## Biaxial strain in the (001) plane needed for a given band gap in W2Se3S (Cm)

W2Se3S (Cm): the biaxial strain in the (001) plane that gives a band gap of 1.145 eV within 0.010 eV is sought. Each run uses HSE06@PBE in GPAW 26.7.0. These calculations start from structures relaxed with r2SCAN+D3(BJ). Runs are possible only at 0, +0.8, +1.6 and +2.4 %.

Run 1: 0 %, result 1.435 eV. Run one sat at the edge of the available settings and came out too high. With one side left to search, +1.6 % is next. Result: 1.289 eV. Right direction, not far enough. Next run at +2.4 %: 1.141 eV. This result is close enough to 1.145 eV, and the search ends.